This section traces a search for the biaxial strain in the (0001) plane at which the density of TaN (NiAs type) equals 15.33 g/cm³, within 0.06 g/cm³, based on optB88-vdW calculations performed in CP2K 2026.2. Calculations are available only at the following settings: -4.5, -3, -1.5 and 0 %.

We begin at 0 %, where the calculation yields 14.98 g/cm³. The current value is too low, and the physics offers a clear guide here: stretching a crystal usually lowers its density. Following this, the search turns to -1.5 %, where the value is 15.35 g/cm³. With the result now inside the tolerance, the search ends. It required two runs in all. To reach exactly 15.33 g/cm³, an interpolation between the runs suggests a setting of about -1.42 %.